Among 12 crystals that contain magnesium, we look for one with a band gap within 0.10 eV of 1.95 eV. Calculations with PBE in CP2K 2026.2 are run for one candidate at a time.

The formation energy of the candidates, from earlier calculations, is as follows.

| candidate | structure | formation energy (eV/atom) |
|---|---|---|
| MgHgW2O8 | P2 | -1.999 |
| Ca2MgCdPd | Imm2 | -0.436 |
| CaMgZnN2 | P2/c | -0.596 |
| Mg4SiGe | P4/nmm | -0.145 |
| MgCu3 | Cmmm | -0.007 |
| Mg2TiGeO6 | R3 | -2.444 |
| Mg2ZrHfO6 | I4/m | -2.834 |
| MgSc | CsCl type | -0.030 |
| Mg6BiSbAs2 | Fmm2 | -0.363 |
| MgCdCo4O8 | F-43m | -1.278 |
| MgZn3Cd2O6 | Cm | -1.415 |
| SrMg | CsCl type | -0.055 |

For crystals that contain magnesium, earlier results show that formation energy and band gap mostly move in opposite directions: a higher formation energy usually means a smaller band gap. The choice follows from this. The search starts with MgZn3Cd2O6, which gives 0.53 eV. Since the value is too low, we choose Mg2ZrHfO6, whose formation energy is lower, at -2.834 eV/atom. Its result is 2.01 eV. The search is therefore complete after two runs, and this crystal is the answer.